This search looks for a band gap of 2.955 eV, within 0.100 eV, among 11 crystals of 5 elements, calculating one candidate at a time with RPBE in SIESTA. The volume per atom of every candidate is known from earlier calculations:

```
candidate	volume per atom (Å³)
Cd3Pb3Te3Se2S (Cm)	30.19
SrMgHfTiO6 (Pmmm)	13.10
ZnBe3TeSe2S (Cm)	20.04
LiZrHfBiO6 (I-4)	13.72
Mg2ZnCd3Se5S (P3m1)	28.63
LiScZrHfO6 (I-4)	12.84
Sr2Ti2Sb2OF2 (I4/mmm)	20.94
LiLaZrHfO6 (I-4)	13.77
Sr3ZrHfTiO9 (Amm2)	14.02
LiYZrHfO6 (I-4)	13.28
CsScWMoO8 (P3m1)	22.39
```

Within crystals of 5 elements, earlier results indicate that the band gap is mostly smaller where the volume per atom is larger. This guides which candidate comes next. Candidate one is ZnBe3TeSe2S, at 1.865 eV. Below the target. Next is Sr3ZrHfTiO9, whose volume per atom is smaller at 14.02 Å³, giving 2.488 eV. Too low, so the search moves to a smaller volume per atom and takes LiScZrHfO6 (12.84 Å³), which yields 2.987 eV. The target is met by LiScZrHfO6, at 2.987 eV, after three runs.